Screening crystals of three elements for a target density

We have 10 crystals of three elements and want the one whose density is 5.047 g/cm³, give or take 0.100 g/cm³. Each candidate is calculated separately with PBE+D3 in SIESTA.

The table below gives the known mean atomic mass of each candidate.

| candidate | structure | mean atomic mass (u) |
|---|---|---|
| GaIn2As3 | I-4m2 | 87 |
| Al2PN | R3m | 25 |
| LiAlO2 | R-3m | 16 |
| MgZn3Te4 | P-43m | 91 |
| ZnIn2S4 | R3m | 60 |
| ZnGeAs2 | Pna2_1 | 72 |
| Al7GaP8 | R3m | 32 |
| GeSnO4 | P-42_1m | 43 |
| Al5As3P2 | R3m | 42 |
| ZnGa2Te4 | I-42m | 102 |

For crystals of three elements, previous results suggest that the mean atomic mass and the density tend to rise together. So a candidate with a higher mean atomic mass is likely to have a higher density as well.

The first candidate is Al7GaP8, and its density comes out at 2.526 g/cm³. The result is below the target, so I moved to a crystal with a higher mean atomic mass, namely MgZn3Te4 (91 u). That gives 5.002 g/cm³. So this crystal is the one, found after two runs.